Calculations at the r2SCAN level with VASP 6.6.1 were used to find the share of I replaced by Br for which the formation energy of CsSnI3 (cubic perovskite) equals −1.453 eV/atom to within 0.010 eV/atom. No runs are possible at settings other than 0, 33.3, 66.7 and 100 %.

The search was started at 0 %, where −1.184 eV/atom was found. The first run sat at the edge of the available settings and exceeded the target. The search therefore moved inward to 66.7 %, where the result was −1.362 eV/atom. A further step in the same direction was taken to 100 %, because the previous one had fallen short. This gave −1.459 eV/atom. The deviation from the target of −1.453 eV/atom is smaller than the tolerance, and the search was stopped at this point. Exactly −1.453 eV/atom would be reached at approximately 97.9 %, as estimated by interpolation between the runs.